Search over pressure for a target volume per atom in ZnSe (rock salt)

Using UPET with PET-MAD-S 1.6, we locate the pressure at which ZnSe (rock salt) reaches a volume per atom of 18.784 Å³ to within 0.080 Å³. The available settings are limited to 0, 2, 4 and 8 GPa.

A first run at 4 GPa gives a value of 17.917 Å³.

The current value is too low. Since pressure lowers the volume per atom, the next run uses 2 GPa and gives 18.321 Å³.

The last two runs define a straight line that meets the target at about −0.3 GPa. We therefore calculate at 0 GPa, the nearest option, which gives 18.775 Å³.

The search therefore ends after three runs, since the result falls within the tolerance.